Searching crystals that contain cobalt for a chosen longitudinal speed of sound

The aim is to find, among 9 crystals that contain cobalt, one with a longitudinal speed of sound of 4.6 km/s, within 0.1 km/s. Candidates are calculated one after another with PET-OMat-S in UPET 0.3.1.

Known values of the mean nearest-neighbour distance, from earlier calculations, are listed for each candidate below.

```
candidate    structure  mean nearest-neighbour distance (Å)
AlCoCu            I4mm                               2.4576
Mn2Co3Pt3         Pmm2                               2.5310
Co6NiPdSi8          R3                               2.3271
Co3Ni2IrRu2       Pmmm                               2.5422
Hf3Zn2Ga3Co        P-6                               2.5787
Al3Co2Ag        P4/mmm                               2.5261
Li2CrCoO4         C2/m                               1.9819
Al3CoCu           P3m1                               2.4337
Co2PtIr           C2/m                               2.5918
```

Earlier results for crystals that contain cobalt show that those with a larger mean nearest-neighbour distance mostly have a lower longitudinal speed of sound. This guides the choice of the next candidate.

The first calculation, for Co3Ni2IrRu2, gives 5.6 km/s. The result is above the target. A crystal with a larger mean nearest-neighbour distance is next, Co2PtIr at 2.5918 Å, and it gives 4.6 km/s. That matches the target of 4.6 km/s, so this is the crystal sought. The search stops here.